Among 13 crystals of space group Cm that contain sulfur, a crystal with an effective electron mass of 0.343 mₑ (tolerance 0.010 mₑ) is sought. Candidates are calculated one after the other with PBEsol using GPAW.

Earlier calculations have given the band gap for every candidate. These values are collected below.

```
candidate	band gap (eV)
Zn3Cd3TeSe3S2	0.778
ZrTi3SO7	1.820
MgZn2CdSe3S	1.304
CdZnS2	1.378
Zn3Al3AsP2S3	1.688
MgZn2CdSeS3	1.640
Mg5HgTe2Se3S	1.380
Al3GaTe2S4	1.850
Mg2TeS	1.931
ZnCd6Te6S	0.575
HgPb5Te5S	0.721
Cd7HgS8	0.847
Zn2SO	1.192
```

In earlier results for crystals of space group Cm that contain sulfur, the band gap and the effective electron mass mostly rise together: a larger band gap is accompanied by a larger effective electron mass. The choice of candidates follows this trend.

The search is begun with HgPb5Te5S, for which 0.304 mₑ is obtained.

The value falls short of the target. Next, Zn3Cd3TeSe3S2 is chosen for its larger band gap (0.778 eV), and 0.086 mₑ is obtained.

Contrary to the rule of thumb, the result for Zn3Cd3TeSe3S2 moved away from the target. The band gap is therefore not a sufficient guide, and the search is continued. As the value lies below the target, Zn2SO is selected, having a larger band gap of 1.192 eV. It gives 0.157 mₑ.

Too low a value calls for a larger band gap, and Mg5HgTe2Se3S, with 1.380 eV, is calculated next, yielding 0.158 mₑ.

Since the result is too low, a larger band gap is required. The candidate MgZn2CdSeS3 (1.640 eV) gives 0.159 mₑ.

As the value lies below the target, Al3GaTe2S4 is selected, having a larger band gap of 1.850 eV. It gives 0.341 mₑ.

This crystal is accordingly taken as the one that was looked for, and no further crystals are examined.